Screening crystals that contain platinum by net spin moment per atom

Candidates: 10 crystals that contain platinum. Target net spin moment per atom: 0.17 μB, within 0.04 μB. Method: BEEF-vdW in VASP 6.6.1, one candidate at a time. Known values of the mean nearest-neighbour distance, from earlier calculations, are as follows:

| candidate | mean nearest-neighbour distance (Å) |
|---|---|
| MnFe2Pt5 (I4/mmm) | 2.759 |
| Al7Co4NiPt2 (Pm) | 2.505 |
| FeCoPtMo (P4/nmm) | 2.640 |
| CoPt3 (Cu3Au type) | 2.763 |
| Al7Co5Pt2 (P2/m) | 2.499 |
| Fe2PdPt5 (I4/mmm) | 2.778 |
| Fe2CoPt5 (I4/mmm) | 2.742 |
| Al7CoNi4Pt2 (Pm) | 2.520 |
| Ni2Pt (CdI2 type) | 2.536 |
| Fe2NiPt5 (I4/mmm) | 2.737 |

For crystals that contain platinum, mean nearest-neighbour distance and net spin moment per atom tend to rise together. Earlier results show a larger mean nearest-neighbour distance mostly paired with a larger net spin moment per atom. This steers the choice.

The first candidate is Fe2PdPt5. Its net spin moment per atom comes out at 1.11 μB. The value lies above the target. A candidate with a smaller mean nearest-neighbour distance is needed. Ni2Pt, at 2.536 Å, gives 0.54 μB. That is too high. The next candidate has a smaller mean nearest-neighbour distance: Al7Co5Pt2, at 2.499 Å. It gives 0.19 μB. This is the crystal that was looked for. The search took three runs.